Here, PBE calculations in VASP 6.6.1 locate the biaxial strain in the (001) plane that gives Ni2PCl (P-4m2) a maximum zone-centre phonon frequency without LO shift of 466 cm⁻¹ to within 1 cm⁻¹. Only the settings 0, +1, +2 and +3 % are available for this search.

Starting at 0 %, the calculation gives 472 cm⁻¹. The first result, from a setting at the end of the range, lies above the target. The remaining settings all lie on one side, and the search picks +2 % from them. This run returns 466 cm⁻¹. The search stops at +2 %, which gives 466 cm⁻¹ and so meets the target. It needed two runs.